Using SIESTA with PBE, we search for the biaxial strain in the (001) plane at which the band gap of NbSbO5 (Cc) equals 1.80 eV to within 0.01 eV. Keep in mind that runs are possible at -2.4, -1.6, -0.8 and 0 % and at no other settings.

At -2.4 %, the first calculation yields 1.84 eV. Too high at the first, end-of-range setting. That leaves settings on one side only. The next, -0.8 %, gives 1.75 eV. If we draw a straight line through the last two results, it meets the target near -1.69 %. We therefore run at -1.6 %, the closest available setting, and obtain 1.80 eV. This is within the tolerance, so the search ends here.